Finding a target maximum zone-centre phonon frequency without LO shift among crystals of space group P4/mmm

Which of 11 crystals of space group P4/mmm has a maximum zone-centre phonon frequency without LO shift of 281.4 cm⁻¹, within 20.0 cm⁻¹? This is answered by calculating the maximum zone-centre phonon frequency without LO shift of one candidate at a time, with PET-MAD-S 1.6 in UPET 0.3.1.

Previous calculations provide the mean nearest-neighbour distance of each candidate. They are summarised in the table below.

| candidate | mean nearest-neighbour distance (Å) |
|---|---|
| LaYNi2Se6 | 2.53 |
| Ge2TeSe | 2.91 |
| MgZr2Ti | 3.05 |
| TaWGe4 | 2.72 |
| Sc3GaN4 | 2.17 |
| LaCd2Ru2B | 2.46 |
| Y2Sc5GaN8 | 2.22 |
| Ti3NbN4 | 2.11 |
| Cu2ClF | 2.26 |
| Lu6ZnInC2 | 2.54 |
| VZn6Mo | 2.67 |

Among crystals of space group P4/mmm, earlier results suggest that the maximum zone-centre phonon frequency without LO shift mostly falls as the mean nearest-neighbour distance rises. The search uses this to choose the next candidate. The search starts with MgZr2Ti, whose maximum zone-centre phonon frequency without LO shift turns out to be 215.9 cm⁻¹. To bring the result up, the search picks a crystal with a smaller mean nearest-neighbour distance: TaWGe4 (2.72 Å). It gives 246.2 cm⁻¹. Drawing a straight line through the last two points gives a mean nearest-neighbour distance of roughly 2.34 Å for the target, and the nearest remaining candidate, Cu2ClF (2.26 Å), yields 314.8 cm⁻¹. A linear estimate from the last two results places the target near a mean nearest-neighbour distance of 2.48 Å. The closest remaining candidate is LaCd2Ru2B, at 2.46 Å. It gives 418.8 cm⁻¹. With LaCd2Ru2B, the result went the wrong way. This shows that the mean nearest-neighbour distance is not the only factor, and the search continues from here. To bring the result down, the search picks a crystal with a larger mean nearest-neighbour distance: VZn6Mo (2.67 Å). It gives 268.7 cm⁻¹. The search stops here, since this crystal is the one that was looked for.